### Screening of crystals that contain carbon for a target maximum instantaneous d-shell moment

Among 13 crystals that contain carbon, a crystal with a maximum instantaneous d-shell moment of 1.651 μB (tolerance 0.009 μB) was sought. Each candidate was calculated in turn with PBEsol+DMFT in w2dynamics. The geometries used were taken from prior relaxations with r2SCAN. The DMFT results are for the paramagnetic state at 600 K.

Earlier calculations had given the following values of maximum lasting d-shell moment for the candidates.

```
candidate  structure  max. lasting moment of a d shell (μB)
Ti3GaC2     P6_3/mmc                                  0.079
NbSiC2        P6_3mc                                  0.095
Ti2VSiC4        P3m1                                  0.240
TaVC2           R-3m                                  0.174
TaNbWC3         P3m1                                  0.000
V2GeC       P6_3/mmc                                  0.142
TaMoC2          Pmm2                                  0.136
HfMo2C3        P-3m1                                  0.109
Ni2BC           Amm2                                  0.095
TiTaAlC        P-6m2                                  0.053
HfNbWC3         P3m1                                  0.045
NbW2CN2           Cm                                  0.015
NbW2CN2         Amm2                                  0.027
```

For crystals that contain carbon, earlier results indicated that the maximum instantaneous d-shell moment was mostly larger where the maximum lasting d-shell moment was larger. The search made use of this.

1. A first calculation for NbW2CN2 (Cm) returned 1.587 μB.
2. To bring the value up, a larger maximum lasting d-shell moment was needed. HfNbWC3, at 0.045 μB, was calculated and returned 1.649 μB.

The requirement was met, and no further crystals were examined.